### Finding a crystal with a given formation energy among crystals of space group R3

Among 11 crystals of space group R3, the one with a formation energy of -3.09 eV/atom is to be found, to within 0.10 eV/atom. The candidates are calculated one at a time in Quantum ESPRESSO with PBEsol. Each candidate has a known mean atomic mass, and these values are listed in the following table.

```
candidate    mean atomic mass (u)
Li2TaVS6                    43.81
Sc4Al3GaO12                 26.12
Cr3ReSi4                    56.82
La2ScInO6                   53.36
AlGa5Sb6                    92.18
Ga2BN3                      32.05
YAl2Ga5O12                  34.17
Sc2TiBiO6                   44.28
V3Al3As8                    59.51
La2CdNiO6                   54.49
YAl2GaO6                    30.86
```

For crystals of space group R3, the mean atomic mass and the formation energy have mostly risen together in earlier results: a higher mean atomic mass went with a higher formation energy. The next candidate is chosen on this basis.

The first candidate is AlGa5Sb6, for which a formation energy of -0.11 eV/atom is obtained. A lower mean atomic mass should bring the value down, so La2ScInO6 is chosen, with 53.36 u. Its result is -3.09 eV/atom. This crystal is therefore the one that was looked for, and the search is complete.